The task is to determine the biaxial strain in the (0001) plane at which the mean nearest-neighbour distance of AuPd (R-3m) reaches 2.8125 Å, within 0.0010 Å. This is addressed by calculations with r2SCAN in VASP 6.6.1. Calculations are available only at the following settings: 0, +0.8, +1.6 and +2.4 %.

An initial run is made at +0.8 % and gives 2.8267 Å.

The result lies above the target. To establish the direction, a second run is carried out at +1.6 %, which yields 2.8197 Å.

The linear estimate based on the last two runs is approximately +2.42 %. The closest setting that can be used is +2.4 %, and it yields 2.8131 Å.

This is within the tolerance of the target, and the search ends.